**Which of the crystals that contain vanadium has the wanted formation energy**

From 10 crystals that contain vanadium, find one with a formation energy of -0.83 eV/atom, to within 0.10 eV/atom. Candidates are calculated singly with r2SCAN in VASP. From earlier calculations, the candidates have the mean nearest-neighbour distances shown in the table.

| candidate | structure | mean nearest-neighbour distance (Å) |
|---|---|---|
| TiVCN | P4mm | 2.069 |
| VZnF5 | C2/c | 1.925 |
| V3Sb7 | Im-3m | 2.784 |
| TaVCN | P4/mmm | 2.139 |
| Ca2ScVO6 | P4/mmm | 2.048 |
| ZrV5CN5 | P3m1 | 2.067 |
| Ta3VS10 | Amm2 | 2.233 |
| V3MoS8 | C2/m | 2.325 |
| Sr3V2O8 | R-3m | 1.889 |
| SrVN2 | P2_1/c | 2.011 |

Earlier results for crystals that contain vanadium show that those with a larger mean nearest-neighbour distance mostly have a higher formation energy. This guides the choice of the next candidate.

1. The search begins with V3Sb7, which gives 0.02 eV/atom.
2. Above the target: a smaller mean nearest-neighbour distance is needed, and V3MoS8, at 2.325 Å, gives -0.83 eV/atom.

That matches the target of -0.83 eV/atom, and the search stops after two runs.